Dependence of the strain normal to the plane of HfAl2 (P6_3/mmc) on biaxial strain in the (0001) plane

Calculations with PBE in GPAW are used to find the biaxial strain in the (0001) plane at which HfAl2 (P6_3/mmc) attains a strain normal to the plane of −0.4 %, to within 0.1 %. Runs can be carried out at -1.6, -0.8, +0.8 and +1.6 %, and at no other setting.

A first calculation at +1.6 % yields −0.9 %.

It is known that a crystal that is stretched in a plane usually gets thinner across it. As the result so far is too low, the search moves to +0.8 %, where the value is −0.4 %. This value lies within the tolerance of the target, so the search stops here.